Which share of Ti replaced by Hf gives Ti3Nb2C2N3 (Imm2) a lattice parameter c of 15.46 Å, within 0.03 Å? We answer this with PBEsol calculations in VASP 6.6.1. Runs are available at 0, 33.3, 66.7 and 100 % and at no other setting, so the answer must be one of these.

We begin at 0 %, which gives 15.29 Å.

Our first choice is the setting at one end of the range, and the result is too low. Only one side is left to search. We continue with 66.7 %, which gives 15.74 Å.

A linear estimate from the last two runs points to about 25 %. We run at 33.3 %, the closest setting we have, and get 15.47 Å.

This result meets the target within the tolerance, and the search ends.